Target: a volume per atom of 8.87 Å³ for TiN (rock salt), with a tolerance of 0.01 Å³. We vary the biaxial strain in the plane normal to [001] and calculate each case with PBE in the unnamed code. Only -4.81, -4.72, -4.61 and 0 % are possible settings for a run here.

At 0 % the result is 9.58 Å³. The value so far is too high. Since stretching a crystal usually gives it more volume, the next setting to try is −4.72 %, and it gives 8.89 Å³. A straight line through the last two runs reaches the target at about −4.857 %. The nearest available setting is −4.81 %, and it gives 8.87 Å³. So −4.81 % does it, giving 8.87 Å³. In total we needed three runs.